## A target minimum direct gap among crystals of space group R3m that contain sulfur

Which of these 13 crystals of space group R3m that contain sulfur has a minimum direct gap of 0.519 eV, within 0.060 eV? We find out by calculating one candidate after another with LDA (VWN) in FLEUR MaX-R8.1. Before these calculations, the structures had been relaxed with PBE+D3(BJ).

The table lists the known mean atomic mass of each candidate.

\begin{tabular}{lr}
\hline
candidate & mean atomic mass (u) \\
\hline
Bi2TeSeS & 131 \\
CdSnS2 & 74 \\
MoSeS & 69 \\
Bi4Te3S3 & 131 \\
Ga4Se3S & 68 \\
GaInS2 & 62 \\
Bi2Te2S & 141 \\
InS & 73 \\
Sb2TeSeS & 96 \\
W3MoS8 & 75 \\
MoTeS & 85 \\
BiSbS3 & 85 \\
MoS2 & 53 \\
\hline
\end{tabular}

For crystals of space group R3m that contain sulfur, earlier results point one way: a higher mean atomic mass mostly comes with a smaller minimum direct gap. The choice of candidate follows this. We start with GaInS2, which gives 0.701 eV. Above target. Next is InS, with a higher mean atomic mass of 73 u. Result: 0.485 eV. This is the crystal that was sought, with a value matching 0.519 eV.